For Si3Ge3N8 (Imm2), the biaxial strain in the (001) plane giving a density of 5.21 g/cm³ within 0.01 g/cm³ is located with r2SCAN calculations in VASP. Only 0, +1, +2 and +3 % are supported as settings for new runs.

Starting at 0 %, the result is 5.41 g/cm³.

It is known that stretching a crystal usually lowers its density. With the current value too high, +1 % was therefore chosen next, and 5.35 g/cm³ was obtained.

From a straight line through the last two results, the target is expected at about +3.3 %. The run at +3 %, the nearest possible, gives 5.22 g/cm³.

This is within the tolerance, and the search ends.

All runs described above are listed below in the order in which they were made.

\begin{tabular}{lr}
\hline
strain (\%) & density (g/cm³) \\
\hline
0 & 5.41 \\
1 & 5.35 \\
3 & 5.22 \\
\hline
\end{tabular}